### Adjusting the density of states near the Fermi level of Ta (bcc) by varying the pressure

Here the aim is to adjust the pressure until the density of states near the Fermi level of Ta (bcc) comes within 0.01 states/eV per atom of 1.15 states/eV per atom. Each run is a calculation with r2SCAN+rVV10 in VASP. The calculations can be carried out only at the following settings: 0, 5, 10 and 20 GPa.

The first run, at 0 GPa, gives 1.25 states/eV per atom. Since the first run sat at the edge of the available settings and its value was too high, the remaining settings all lie on one side. Of these, 10 GPa is tried next and gives 1.19 states/eV per atom. A linear estimate from the last two runs places the target near 16.7 GPa. The closest setting we can use is 20 GPa, and there the result is 1.14 states/eV per atom. With this result the target is met within the tolerance. In total the search required three runs.